### A worked example: biaxial strain in the (010) plane and the strain normal to the plane of ZnCdO2 (Cm)

Our question: at what biaxial strain in the (010) plane does the strain normal to the plane of ZnCdO2 (Cm) reach 1.268 %, within 0.300 %? We answer it with PET-OMAD-S calculations in UPET. The answer must come from the settings we can actually run. Those are -2, -1, +1 and +2 %, and only those.

First try: -2 %. This gives 2.748 %.

We are too high at the moment. Recall that a crystal that is stretched in a plane usually gets thinner across it. This points us to +1 %, which gives -1.273 %.

A linear estimate from the last two runs puts the target near -0.9 %. We take the closest setting we have, -1 %. The result is 1.323 %.

The result lies within the tolerance. The search is over after three runs.